Finding the biaxial strain in the (0001) plane that gives Al2PN (R3m) the wanted strain normal to the plane

Task: find the biaxial strain in the (0001) plane at which the strain normal to the plane of Al2PN (R3m) reaches -0.5 %, within 0.1 %. We answer this with PBE+D3(BJ) calculations in VASP. Only the settings -2, -1, +1 and +2 % can be used for the runs.

We start at -1 %. The result is 0.5 %. With +2 % we get -0.8 %. We chose this setting because the last value was too high and a crystal that is stretched in a plane usually gets thinner across it. We draw a straight line through the last two results. It meets the target at about +1.3 %. We run at +1 %, the closest setting we have, and get -0.4 %. This is within the tolerance, so the search ends.